Among 14 crystals that contain aluminium, we want the one whose longitudinal speed of sound lies within 0.200 km/s of 4.396 km/s. We calculate the longitudinal speed of sound for one candidate at a time with PET-OMAD-S, using UPET. The mean atomic mass is already known for every candidate and is listed below.

```
candidate              mean atomic mass (u)
YAlIn2N4 (Pm)                          50.2
AlIn2As2N (Cm)                         70.1
Al2BP3 (Imm2)                          26.3
YScAlN3 (P3m1)                         33.8
Al2W3Mo3 (R32)                        111.7
YAl2In2N5 (I-4m2)                      44.3
K4AlAgSn2 (C2/m)                       66.1
AlGaB2N4 (R3m)                         21.8
AlIn3Sb4 (I-42m)                      107.3
AlIn2N3 (P3m1)                         49.8
AlCuAg (half-Heusler)                  66.1
NbAlCu2 (Heusler)                      61.7
TaAl2SbO8 (P2)                         40.4
Al4InSb5 (R3m)                         83.2
```

Earlier results for crystals that contain aluminium show that those with a higher mean atomic mass mostly have a lower longitudinal speed of sound. We use this to guide the choice of the next candidate.

Starting with TaAl2SbO8, we obtain 7.204 km/s.

To bring the value down toward the target, we try a higher mean atomic mass. Al4InSb5, at 83.2 u, gives 4.320 km/s.

That meets the requirement, and this crystal is the one the search was after. The search took two runs.